## Matching a target transverse speed of sound within crystals that contain copper

A crystal is sought among 13 crystals that contain copper whose transverse speed of sound lies within 0.040 km/s of 2.062 km/s. The candidates are calculated in turn with EAM, run in LAMMPS 22 Jul 2025.

For each candidate, the table lists the mean nearest-neighbour distance obtained in earlier calculations.

```
candidate         mean nearest-neighbour distance (Å)
Cu6AuPd (Fm-3m)                                2.6336
NiCu9Pt2 (Cmmm)                                2.5229
CoNiCu2 (Pmm2)                                 2.5017
NiCu4 (C2/m)                                   2.5325
CoCuAu2Pd2 (Pm)                                2.6604
CoCu2Ag2 (R3m)                                 2.6429
Co3Cu5 (P2/m)                                  2.5167
CuPtMo6 (Pm-3)                                 2.5673
CoCu2Ag (P2)                                   2.6327
Co2Cu4Ag (C2/m)                                2.5302
Al2Cu2Pt (C2/m)                                2.6305
Ti2NiCu (P4/nmm)                               2.5825
CuPd3 (Cmmm)                                   2.7120
```

For crystals that contain copper, earlier results suggest that a larger mean nearest-neighbour distance usually comes with a lower transverse speed of sound, so the choice follows that trend. The first candidate is CoCuAu2Pd2. Its transverse speed of sound comes out as 1.774 km/s. Since the value falls short of the target, we turn to a crystal with a smaller mean nearest-neighbour distance, Al2Cu2Pt (2.6305 Å). Its result is 2.060 km/s. This crystal is the one sought, and the search ends.